Which of the crystals that contain vanadium has the wanted volume per atom?

Which of 15 crystals that contain vanadium has a volume per atom of 22.121 Å³, within 0.500 Å³? To answer this, we calculate the volume per atom with r2SCAN in VASP, one candidate at a time.

For each candidate we already know the mean atomic mass, as the following table shows.

| candidate | mean atomic mass (u) |
|---|---|
| VP2 (P6/mmm) | 37.63 |
| VZnAsO6 (Cm) | 31.92 |
| V2Fe2BiSb (P-4m2) | 90.72 |
| TaNb2VN4 (Pmm2) | 59.22 |
| VPdTe2S2 (P2/m) | 79.45 |
| Hf2VC3 (P-3m1) | 73.99 |
| V3Pt4 (I4/mmm) | 133.31 |
| HfTiV2N4 (Pmm2) | 48.03 |
| VGaO4 (P2/c) | 30.78 |
| VAl2 (P6/mmm) | 34.97 |
| Ti2V2CN (C2/m) | 37.27 |
| Zr6VTe2 (P-62m) | 94.83 |
| NbVMo2Se8 (P2/m) | 80.63 |
| Ti2NbVGe8 (C222) | 68.39 |
| VCrB2 (C2/m) | 31.14 |

Among crystals that contain vanadium, earlier results show a general pattern: where the mean atomic mass is higher, the volume per atom is mostly larger as well. This helps guide the search.

The search starts with VZnAsO6, which gives 11.912 Å³. That is too low, so the next candidate should have a higher mean atomic mass: Zr6VTe2, at 94.83 u. It gives 21.710 Å³. That is close enough to 22.121 Å³, and the search ends with this crystal.